Finding a target density among crystals that contain germanium

Which of 12 crystals that contain germanium has a density of 7.390 g/cm³, within 0.200 g/cm³? We calculate the density with SevenNet-0 in SevenNet, one candidate at a time. Known in advance: the mean atomic mass of each candidate. Here it is:

| candidate | mean atomic mass (u) |
|---|---|
| Ge2SiN4 (Cc) | 32.8 |
| ScRuGe (P-62m) | 72.9 |
| SiGeN2O (Cm) | 28.9 |
| Ge3N4 (Fd-3m) | 39.1 |
| SiGeSnO6 (P1) | 35.0 |
| Mg2SiGeSn2O10 (Cm) | 34.2 |
| HfGeSO2 (P4/mmm) | 63.0 |
| TaGe (rock salt) | 126.8 |
| MgGeO3 (C2/m) | 29.0 |
| NbW3Si7Ge (Imm2) | 76.1 |
| Si4GeC3 (Amm2) | 27.6 |
| Ge5Sn (C2/m) | 80.3 |

In crystals that contain germanium, mean atomic mass and density mostly rise together: a higher mean atomic mass goes with a higher density. Earlier results show this, and we use it here.

1. The first candidate is Si4GeC3. Its density comes out at 3.615 g/cm³.
2. Too low. We move to a higher mean atomic mass and pick NbW3Si7Ge, whose mean atomic mass is 76.1 u. This gives 8.871 g/cm³.
3. A straight line through the last two results reaches the target at a mean atomic mass near 62.4 u. The closest candidate still left is HfGeSO2 (63.0 u), which gives 6.252 g/cm³.
4. A straight line through the last two results puts the target at a mean atomic mass of about 68.7 u. Of the remaining candidates, ScRuGe comes nearest (72.9 u). It gives 7.394 g/cm³.

This is the crystal we wanted. It took four runs.